This brief seeks the share of Te replaced by Se that brings the lattice parameter a of Te (Pm-3m) to 3.07 Å within 0.03 Å, using PBEsol in VASP. The choice of setting is confined to 0, 37.5, 62.5, 87.5 and 100 %.

Starting at 0 % gives 3.15 Å.
Too high at the first, end-of-range setting. That leaves settings on one side only. The next, 62.5 %, gives 2.93 Å.
The straight line through the two most recent runs meets the target at about 23 %. At 37.5 %, the nearest setting, the result is 3.02 Å.
No available setting gives 3.07 Å within the tolerance. The neighbouring settings 0 % and 37.5 % bracket it, and 37.5 % is the closer, with 3.02 Å. On a straight line between them, the target is reached at about 23 %.